### How the share of Se replaced by S sets the volume per atom of Sc2GeSe4 (I-4m2)

We look for the share of Se replaced by S that brings the volume per atom of Sc2GeSe4 (I-4m2) to 22.06 Å³, with a tolerance of 0.10 Å³. The calculations use PET-OMAD-S as implemented in UPET. Runs can be carried out at 0, 25, 50, 75 and 100 % but not in between or beyond these settings.

A first calculation at 75 % yields 20.60 Å³. Since the result is too low and the direction is not yet known, a second run at 25 % is needed. It yields 22.08 Å³. That is within the tolerance, so the search stops here. If we interpolate between the runs, the point where the result equals 22.06 Å³ lies near 25.7 %.